## Films with (001) faces that contain oxygen screened by ionisation energy

The aim was to find which of 9 films with (001) faces that contain oxygen had an ionisation energy of 6.618 eV, within 0.080 eV. The ionisation energy was calculated with HSE06@PBE in GPAW 26.7.0, one candidate at a time. The crystal structures had been relaxed beforehand with PBEsol.

Earlier calculations had already given the band gap of every candidate. These values were as follows.

| candidate | crystal structure | film | band gap (eV) |
|---|---|---|---|
| Na2SO4(001) | Fddd | 6.2 Å | 6.47 |
| SiO2(001) | P4_12_12 | 21.1 Å | 5.75 |
| GaInO3(001) | C2/m | 11.8 Å | 2.15 |
| BiPO4(001) | Cmcm | 14.4 Å | 5.33 |
| TeO2(001) | P4_32_12 | 5.6 Å | 2.07 |
| MgGeO3(001) | C2/c | 5.1 Å | 4.59 |
| Zr3Hf3Se4O8(001) | – | 8 Å, Se at the surface | 2.64 |
| ZnO(001) | rock salt | 17.1 Å | 2.58 |
| GeSnO4(001) | P2_1/c | 7.6 Å | 2.59 |

Since earlier results for films with (001) faces that contain oxygen had mostly paired a larger band gap with a higher ionisation energy, this relation was used to pick the next candidate. First, Zr3Hf3Se4O8(001) was calculated, giving 6.963 eV. Since the value was above the target, the search moved to a smaller band gap with TeO2(001), at 2.07 eV, which gave 6.627 eV. With this result, the crystal that had been sought was found after two runs.